### Finding the pressure at which Si2Ge (Imma) reaches a target maximum zone-centre phonon frequency without LO shift

At what pressure does Si2Ge (Imma) reach a maximum zone-centre phonon frequency without LO shift of 555.4 cm⁻¹, within 2.0 cm⁻¹? Calculations with Tersoff in LAMMPS 22 Jul 2025 can answer that, as follows. Runs can be set up at 0, 1.5, 3, 4.5 and 6 GPa, but not at any setting other than these.

At 1.5 GPa the result is 542.9 cm⁻¹.

The value is below the target. With only one point the direction is unknown, so I tried 3 GPa next, which gives 554.1 cm⁻¹. That falls within the tolerance around the target, which ends the search.